Crystals that contain calcium: screening for a given volume per atom

The question is which of 10 crystals that contain calcium has a volume per atom of 27.71 Å³, within 0.50 Å³. I calculated candidates one at a time using PBEsol in VASP 6.6.1.

I had the mean atomic mass for every candidate beforehand. Here it is:

| candidate | structure | mean atomic mass (u) |
|---|---|---|
| CaCoSi2O6 | C2/c | 25 |
| Ca2Mg4Se3S3 | P2/m | 43 |
| Ca2HfSnO6 | I4/m | 47 |
| Ca3ZnS4 | Pm-3m | 39 |
| Sr5CaGeSnO2 | Amm2 | 70 |
| CaSiSnO5 | C2/c | 33 |
| Ca2TeO5 | C2/c | 36 |
| CaMgW2O8 | I-4 | 47 |
| Ca6As2Br3Cl3 | Pmmm | 53 |
| CaZr3Pb2O9 | P4mm | 58 |

In earlier results for crystals that contain calcium, the volume per atom is mostly larger when the mean atomic mass is higher. This trend guides the choice.

I started with Ca3ZnS4, which gives 21.01 Å³.

That is too low, so next is a crystal with a higher mean atomic mass: Ca6As2Br3Cl3, with 53 u. It gives 27.58 Å³.

This is the crystal I was looking for, so the search ends here.